### Finding the strain along [001] under uniaxial stress that gives TiVSi4 (Amm2) a chosen density

Using PET-OMat-S in UPET 0.3.1, we look for the strain along [001] under uniaxial stress that brings the density of TiVSi4 (Amm2) to 4.331 g/cm³, within 0.007 g/cm³. We restrict the search to -3, -1.5, 0, +1.5 and +3 %, since these are the only settings at which a run is possible.

The first run, at 0 %, gives 4.255 g/cm³. So far the result is too low. We know that stretching a crystal usually lowers its density. This points us to −1.5 %, and the run there gives 4.292 g/cm³.

The last two runs, joined by a straight line, put the target at about −3.1 %. We take −3 % as the nearest setting and find 4.329 g/cm³. The result matches 4.331 g/cm³ within the tolerance, which ends the search.